Screening films that contain indium by electron affinity

Among 15 films that contain indium, we look for an electron affinity of 3.944 eV within 0.060 eV, computing each candidate with PBEsol in VASP 6.6.1.

Before the search starts, we list the band gap of each candidate from earlier calculations.

\begin{tabular}{lrrr}
\hline
candidate & crystal structure & film & band gap (eV) \\
\hline
ScInO3(11-20) & P6\_3/mmc & 6.9 Å & 2.02 \\
GaInCu2O4(11-20) & P-3m1 & 4.7 Å & 0.34 \\
Al2Ga2InP5(100) & I-4m2 & 3.9 Å & 1.66 \\
Al2GaInSb4(11-20) & R3m & 11.0 Å & 0.49 \\
AlIn2P3(11-20) & P3m1 & 8.1 Å & 1.34 \\
Ga3InO6(100) & – & 12 Å, In at the surface & 2.13 \\
Ga2In3Sb5(100) & C2 & 15.1 Å & 0.54 \\
Ga4InAs2P3(010) & Cm & 4.0 Å & 1.65 \\
MgInBr3(001) & Pnma & 7.6 Å & 3.10 \\
GaIn3As2P2(010) & Cm & 6.2 Å & 0.41 \\
AlIn4Sb2P3(010) & Cm & 4.3 Å & 1.47 \\
In2Te5(100) & I4/m & 8.0 Å & 1.22 \\
GaInN2(11-20) & – & 7 Å, Ga at the surface & 0.89 \\
In2PN(110) & – & 8 Å, N at the surface & 0.21 \\
LiInSi2O6(001) & C2/c & 7.6 Å & 1.57 \\
\hline
\end{tabular}

Among films that contain indium, a larger band gap has mostly gone together with a smaller electron affinity in earlier results, and the search makes use of this. Candidate one is Ga4InAs2P3(010), which yields 3.733 eV. To raise the result, we pick AlIn2P3(11-20), whose band gap is smaller at 1.34 eV. The calculation gives 4.097 eV. Drawing a straight line through the last two results, we expect the target at a band gap of about 1.47 eV. The nearest candidate left is AlIn4Sb2P3(010) (1.47 eV), which yields 3.804 eV. The search ends here without a match. The results so far and the search rule place the wanted band gap between 1.34 eV and 1.47 eV, but none of the untried candidates falls in that range. The closest value comes from AlIn4Sb2P3(010), at 3.804 eV.